The task here is to find the pressure at which AlGa6InSb8 (F-43m) has a lattice parameter a of 12.36 Å, allowing 0.01 Å either way. The calculations use PET-MAD-S 1.6 in UPET 0.3.1. For this question, I am limited to 0, 0.5, 1, 1.5 and 2 GPa.

At 0 GPa the calculation gives 12.39 Å. My result is too high at this point. Since pressure usually shortens the lattice parameters, the next setting should be 0.5 GPa. It gives 12.35 Å. With this I have reached 12.36 Å within the tolerance, after two runs in all.